Screening films with (110) faces for a chosen electron affinity

The aim was to find, among 12 films with (110) faces, one whose electron affinity is 1.53 eV to within 0.10 eV. I used PBEsol in VASP and calculated one candidate at a time.

Values of the band gap from earlier calculations are available for all candidates. They are listed here.

\begin{tabular}{lrrr}
\hline
candidate & crystal structure & film & band gap (eV) \\
\hline
RbBr(110) & rock salt & 4.8 Å & 4.1 \\
ScAlN2(110) & P4/mmm & 8.6 Å & 1.3 \\
TaNO(110) & C2/m & 3.7 Å & 2.3 \\
LiZn2AgP2(110) & – & 8 Å, Ag at the surface & 0.4 \\
MgVO3(110) & Cmcm & 14.0 Å & 0.4 \\
SrTe(110) & rock salt & 4.7 Å & 2.3 \\
Cs3I2Br(110) & P4/mmm & 12.5 Å & 3.6 \\
SiN2(110) & Pa-3 & 6.3 Å & 0.4 \\
Ag3IBr2(110) & I4/mmm & 8.7 Å & 0.9 \\
CdTe(110) & zinc blende & 6.9 Å & 1.5 \\
CdGeP2(110) & I-42d & 4.0 Å & 1.2 \\
Zn3Se2S(110) & – & 12 Å, S at the surface & 1.7 \\
\hline
\end{tabular}

I relied on a trend seen in earlier results for films with (110) faces: where the band gap is larger, the electron affinity mostly falls. I started with TaNO(110), which gives 4.11 eV. That is too high, so I turned next to a crystal with a larger band gap: RbBr(110), whose band gap is 4.1 eV. It gives 1.59 eV. This meets the target: RbBr(110) gives 1.59 eV, after two runs in all.